For 10 crystals that contain chromium, the aim is to find one with a net spin moment per atom of 0.25 μB (tolerance 0.05 μB). The net spin moment per atom was obtained one candidate at a time, using PBEsol in GPAW. The following table lists the previously calculated mean nearest-neighbour distance of each candidate.

<table>
<tr><th>candidate</th><th>structure</th><th>mean nearest-neighbour distance (Å)</th></tr>
<tr><td>MnCr3Si4</td><td>R3</td><td>2.293</td></tr>
<tr><td>CrFeNi2</td><td>P4mm</td><td>2.433</td></tr>
<tr><td>VMnCr4O8</td><td>F-43m</td><td>1.975</td></tr>
<tr><td>Cr2CuSe4</td><td>spinel</td><td>2.385</td></tr>
<tr><td>Cs2CrF6</td><td>Fm-3m</td><td>2.130</td></tr>
<tr><td>NbVCr2O8</td><td>Pmmm</td><td>1.932</td></tr>
<tr><td>CrC</td><td>rock salt</td><td>2.016</td></tr>
<tr><td>CrH2</td><td>fluorite</td><td>1.755</td></tr>
<tr><td>CrCdFeCo</td><td>F-43m</td><td>2.606</td></tr>
<tr><td>NbCrPb</td><td>P-62m</td><td>2.796</td></tr>
</table>

Since earlier results for crystals that contain chromium show that a larger net spin moment per atom is mostly found together with a larger mean nearest-neighbour distance, the candidates were chosen accordingly.

A first calculation for VMnCr4O8 yields 1.35 μB. To bring the result down, CrH2 was tried, having a smaller mean nearest-neighbour distance of 1.755 Å. It gives 0.22 μB. The search therefore stops here, since this is the crystal that was sought.